# Pressure required for a target phonon-limited hole mobility at 300 K in SiC (zinc blende)

This search determines the pressure that gives SiC (zinc blende) a phonon-limited hole mobility at 300 K of 152.4 cm²/(V s) within 1.0 cm²/(V s). Each run is a PBEsol calculation in Quantum ESPRESSO. The mobility also draws on other calculations: HSE06 bands from VASP, and GGA electron–phonon couplings from Quantum ESPRESSO. Results can be obtained for 0, 5, 10 and 15 GPa, and for no setting in between or beyond.

The search begins at 0 GPa, which gives 168.2 cm²/(V s). The first run used the setting at one end of the range. Its value was too high. Only settings on one side are left, so 10 GPa is next. It gives 155.8 cm²/(V s). A linear estimate based on the last two runs gives roughly 12.7 GPa. The next run uses 15 GPa, nearest to that, and yields 150.3 cm²/(V s). The target of 152.4 cm²/(V s) lies between the results for the neighbouring settings 10 GPa and 15 GPa. Neither result is within the tolerance, so the search ends without a match. The closest is 15 GPa at 150.3 cm²/(V s), and linear interpolation places the target near 13.1 GPa.